# Adjusting biaxial strain in the (0001) plane to reach a specified in-plane stress in SiGe5 (P3m1)

For SiGe5 (P3m1), the biaxial strain in the (0001) plane is varied until the in-plane stress comes to 1.35 GPa, within 0.30 GPa. The calculations use PET-MAD-S 1.6 in UPET. Runs are possible at -2, -1, +1 and +2 % only.

At -1 %, the result is -1.59 GPa. More stretching needs more tensile stress. With the value too low, +1 % is the next setting, and it yields 1.42 GPa. That meets the target of 1.35 GPa. Search complete.